For ZrNiSn (half-Heusler), the biaxial strain in the (001) plane giving a maximum zone-centre phonon frequency without LO shift of 245 cm⁻¹ within 1 cm⁻¹ is located with LDA calculations in CP2K. Calculations can be carried out only at -2, -1, 0, +1 and +2 %.

At 0 %, a value of 233 cm⁻¹ is obtained. The value is too low. To find which way to go, a run at -2 % is made, giving 246 cm⁻¹. This is within the tolerance, and the search ends.